Locating a crystal of specified ionisation energy among films with (001) faces that contain selenium

Among 16 films with (001) faces that contain selenium, one is sought whose ionisation energy lies within 0.070 eV of 5.090 eV. The ionisation energy is obtained candidate by candidate from PBEsol calculations in GPAW 26.7.0.

The table below lists the mean nearest-neighbour distance for each candidate, taken from earlier calculations.

| candidate | crystal structure | film | mean nearest-neighbour distance (Å) |
|---|---|---|---|
| PbSe(001) | rock salt | 12.2 Å | 2.8594 |
| Os3Se4S2(001) | – | 9 Å, S at the surface | 2.3622 |
| Mg2PbSe3(001) | – | 9 Å, Mg at the surface | 2.8364 |
| CsBSe3(001) | P2_1/c | 5.9 Å | 2.2967 |
| Te11Se(001) | C2 | 5.9 Å | 2.9202 |
| BaSe(001) | rock salt | 9.9 Å | 3.2365 |
| OsSe2(001) | Pa-3 | 11.9 Å | 2.4079 |
| TlHgSe(001) | – | 7 Å, Tl at the surface | 2.9117 |
| BaSeS3(001) | P2_1/m | 6.8 Å | 2.3928 |
| Zr3Se2O4(001) | – | 8 Å, Se at the surface | 2.1668 |
| CsHgSe(001) | – | 7 Å, Cs at the surface | 2.9612 |
| Sn2PbSe3(001) | – | 9 Å, Sn at the surface | 2.9083 |
| SnSe(001) | rock salt | 14.9 Å | 2.8389 |
| HfTiSeO3(001) | – | 7 Å, Se at the surface | 2.0402 |
| RhPSe(001) | P2_13 | 11.6 Å | 2.3020 |
| Ge3Sn3Se4O8(001) | – | 8 Å, Se at the surface | 2.0274 |

The choice is guided by earlier results for films with (001) faces that contain selenium, in which a larger mean nearest-neighbour distance is mostly accompanied by a lower ionisation energy.

Starting with CsHgSe(001), one obtains 2.430 eV. With the result below the target, Ge3Sn3Se4O8(001) follows, having a mean nearest-neighbour distance of 2.0274 Å, which is smaller. Its result is 5.325 eV. A straight line through the last two results puts the target at a mean nearest-neighbour distance of about 2.1032 Å. Of the candidates left, HfTiSeO3(001) comes nearest (2.0402 Å), and it gives 6.050 eV. The value for HfTiSeO3(001) departs from the target rather than approaching it, so the mean nearest-neighbour distance is only a partial guide. With the result above the target, OsSe2(001) follows, having a mean nearest-neighbour distance of 2.4079 Å, which is larger. Its result is 4.846 eV. Linear estimation from the last two results points to a mean nearest-neighbour distance near 2.3334 Å. Os3Se4S2(001), whose mean nearest-neighbour distance is 2.3622 Å, is the closest left, and it gives 4.962 eV. The result falls short of the target. The next candidate is therefore RhPSe(001), whose mean nearest-neighbour distance is smaller at 2.3020 Å, and it yields 5.044 eV. As the value meets the target of 5.090 eV within the tolerance, the search ends with this crystal.